Calculations with LDA in GPAW 26.7.0, made for one candidate at a time, are to find which of 9 crystals of space group Fm-3m has an effective hole mass of 0.506 mₑ, within 0.030 mₑ. Previous calculations provide the band gap for all candidates.

| candidate | band gap (eV) |
|---|---|
| CsTlCl3 | 0.4 |
| TiSnPb2O6 | 2.6 |
| Ba2NbAlO6 | 3.1 |
| Cs2NaBiF6 | 4.8 |
| ScTaSn2O6 | 1.8 |
| Cs2AgBiBr6 | 0.9 |
| Cs2TlBiF6 | 2.3 |
| KScTi2O6 | 1.2 |
| Ba2TaAlO6 | 3.6 |

The choice of candidates rests on earlier results for crystals of space group Fm-3m: in these, a larger band gap usually comes with a larger effective hole mass.

The calculation for the first candidate, ScTaSn2O6, yields 0.362 mₑ.

This is too low, so a crystal with a larger band gap comes next: TiSnPb2O6, with a band gap of 2.6 eV. It gives 0.498 mₑ.

This crystal is therefore the one sought, and the search ends.